## Finding the thickness of a film with (111) faces that gives Cu (fcc) a chosen mean nearest-neighbour distance

This section searches for the thickness of a film with (111) faces that gives Cu (fcc) a mean nearest-neighbour distance of 2.5025 Å, within 0.0004 Å, using PET-MAD-S 1.6 in UPET. In this workflow the setting can take the values 6.2, 8.2, 10.3 and 12.3 Å and nothing in between.

The search begins with a run at 12.3 Å, which gives 2.5115 Å.

With the first result too high and the first setting already at the edge of the range, there is only one direction left to search. Running 8.2 Å next gives 2.5041 Å.

We moved in the right direction but are not there yet. Going further, to 6.2 Å, gives 2.5026 Å.

Since this is close enough to 2.5025 Å, within the tolerance, no further runs are needed. The search took three runs in total.